At which biaxial strain in the (001) plane does the minimum direct gap of Al4As3P (Pmm2) reach 1.18 eV, within 0.01 eV? I answer this question with PBEsol calculations in GPAW. I can only run the calculation at the following settings: 0, +0.75, +1.5 and +2.25 %.

I begin at 0 %, which gives 1.29 eV. Since I began at an extreme setting and the value was too high, every remaining candidate lies on one side of it. I therefore move to +0.75 % and obtain 1.26 eV. The linear estimate from the last two runs puts the target at about +2.75 %. The nearest setting I can use is +2.25 %, and there I get 1.11 eV. A straight line through the last two runs reaches the target at about +1.55 %. The nearest setting available is +1.5 %, which gives 1.18 eV. That is close enough to the target of 1.18 eV, and I stop after four runs.

Here, in the order in which I made them, are all the runs discussed so far.

```json
[
  {"strain (%)": 0, "minimum direct gap (eV)": 1.29},
  {"strain (%)": 0.75, "minimum direct gap (eV)": 1.26},
  {"strain (%)": 2.25, "minimum direct gap (eV)": 1.11},
  {"strain (%)": 1.5, "minimum direct gap (eV)": 1.18}
]
```